Out of 13 crystals that contain aluminium, which one has a minimum direct gap of 1.29 eV within 0.20 eV? Candidates are calculated one at a time with TPSS in VASP to answer this. These calculations start from structures that had already been relaxed with r2SCAN. The table below gives the mean atomic mass of each candidate, which is already available.

| candidate | mean atomic mass (u) |
|---|---|
| AlGa3B2N6 (Cm) | 28 |
| AlGa2InSb4 (Pmm2) | 96 |
| AlCoBi2O6 (R3) | 60 |
| ScAlIn2O6 (R3) | 40 |
| GaAl3As4 (Cc) | 56 |
| AlB2N3 (Cmc2_1) | 15 |
| Al5CuSe8 (F-43m) | 59 |
| LuAl2BiO6 (P4/mmm) | 53 |
| TiAl2PbO6 (P4/mmm) | 41 |
| TiAl2PbO6 (R32) | 41 |
| SrAl2SnO6 (R32) | 36 |
| Al3GaSb4 (Cc) | 80 |
| AlBO3 (R-3c) | 17 |

For crystals that contain aluminium, earlier results show that the minimum direct gap is mostly smaller where the mean atomic mass is higher, so the search follows that trend.

Starting with Al3GaSb4, the calculation gives 0.89 eV.

The value falls short, so the next choice is AlCoBi2O6, whose mean atomic mass of 60 u is lower. Its result is 1.17 eV.

This crystal fits the requirement, so no further candidates need to be checked.